### Worked exercise: finding the biaxial strain in the (001) plane that gives MgAuSb (half-Heusler) a chosen volume per atom

The task is to find the biaxial strain in the (001) plane that brings the volume per atom of MgAuSb (half-Heusler) to 22.566 Å³, within 0.030 Å³. Each run is a calculation with PBEsol in SIESTA. The allowed settings are -2, -1, 0, +1 and +2 %, and no others.

The first run is at 0 %. It gives 22.925 Å³. We have a value that is too high. It is known that stretching a crystal usually gives it more volume. That points the search toward −1 %. With −1 % we obtain 22.760 Å³. A straight line through the last two runs reaches the target at about −2.2 %. The nearest available setting is −2 %. It gives 22.585 Å³. That is close enough to 22.566 Å³. No further run is needed.

The table that follows repeats each run described above. The runs are given in the order in which they were made.

| strain (%) | volume per atom (Å³) |
|---|---|
| 0 | 22.925 |
| −1 | 22.760 |
| −2 | 22.585 |